**Volume per atom of SnAs (rock salt) and the share of As replaced by Sb required for a given value**

The task is to find the share of As replaced by Sb at which SnAs (rock salt) has a volume per atom of 26.36 Å³, to within 0.20 Å³. The answer is sought through PET-OMAD-S calculations in UPET. The settings open to calculation are restricted to 0, 25, 50, 75 and 100 %.

The search begins at 50 %, which gives 25.83 Å³. Since the result is too low and its trend with the setting is not yet known, a further run follows at 100 %, with 28.12 Å³.

Since the results at 50 % and 100 % bracket the target, 75 %, which lies between the two, is tried next and gives 27.02 Å³. The search ends without a setting within the tolerance. Neighbouring settings 50 % and 75 % give results on either side of 26.36 Å³. Of these, 50 % is closer, with 25.83 Å³. Interpolating linearly places the target at about 61 %.